At what pressure is the density of H4C9N2O (C2/m) equal to 1.79 g/cm³, within 0.01 g/cm³? We settle this with r2SCAN+D3(BJ) calculations in the unnamed code. Keep in mind that the runs are limited to 0, 0.5, 1, 1.5 and 2 GPa.

A first run at 1.5 GPa comes out at 1.82 g/cm³. We are too high at the moment. Recall that pressure raises the density. Following that, we try 1 GPa next, which gives 1.78 g/cm³. That meets the target, so we stop after two runs. Between the runs, interpolation suggests 1.79 g/cm³ is reached precisely at about 1.125 GPa.